Calculations with G0W0@PBE in ABINIT 10.8.3 are made for one candidate at a time, to find which of 14 crystals with the cubic perovskite structure has a minimum direct gap of 0.939 eV within 0.200 eV. The geometries were taken from an earlier relaxation with PBE.

The mean atomic mass of each candidate is already known and is listed below.

\begin{tabular}{lr}
\hline
candidate & mean atomic mass (u) \\
\hline
CsSnBr3 & 98.3 \\
SrTiO3 & 36.7 \\
RbGeI3 & 107.8 \\
TaAgO3 & 67.4 \\
CsPbF3 & 79.4 \\
CsPbI3 & 144.2 \\
CaZrO3 & 35.9 \\
KCdF3 & 41.7 \\
RbNbO3 & 45.3 \\
LiTaO3 & 47.2 \\
CsPbCl3 & 89.3 \\
LaScO3 & 46.4 \\
CsPbBr3 & 116.0 \\
PbTiO3 & 60.6 \\
\hline
\end{tabular}

Earlier results for crystals with the cubic perovskite structure show that a higher mean atomic mass mostly goes with a smaller minimum direct gap. This is used to guide the choice.

The first candidate is PbTiO3, for which a minimum direct gap of 2.837 eV is obtained. The value lies above the target. The next candidate, CsSnBr3, has a higher mean atomic mass (98.3 u) and yields 1.288 eV. A straight line through the last two results places the target at a mean atomic mass of about 106.8 u. Of the remaining candidates, RbGeI3 comes nearest (107.8 u) and gives 1.061 eV. The target value of 0.939 eV is reached with this crystal, after three runs in total.